## AlNi (CsCl type) with the share of Al replaced by In varied to match a required volume per atom

Using r2SCAN in VASP 6.6.1, we searched for the share of Al replaced by In at which the volume per atom of AlNi (CsCl type) equalled 11.80 Å³ within 0.20 Å³. Runs could be carried out only at 0, 33.3, 66.7 and 100 %, so the search was restricted to these settings.

A first run was made at 33.3 %. It gave 12.97 Å³. As the first value was too high and its trend unknown, a second run was made at 66.7 %, which gave 14.08 Å³.

That step moved away from the target, so we turned to 0 %, on the other side, and obtained 11.72 Å³. This fell within the tolerance, so the search was complete after three runs.